The aim is to find the strain along [0001] under uniaxial stress that brings the mean nearest-neighbour distance of Lu (hcp) to 3.37 Å within 0.01 Å, using PBEsol calculations performed in the unnamed code. The available runs are restricted to the settings -2, -1, 0, +1 and +2 %.

The initial run is made at 0 % and gives 3.33 Å. As the current value is too low and stretching a crystal usually moves its atoms apart, the search moves to +2 %. The result there is 3.37 Å. This meets the target within the tolerance, and the search is concluded.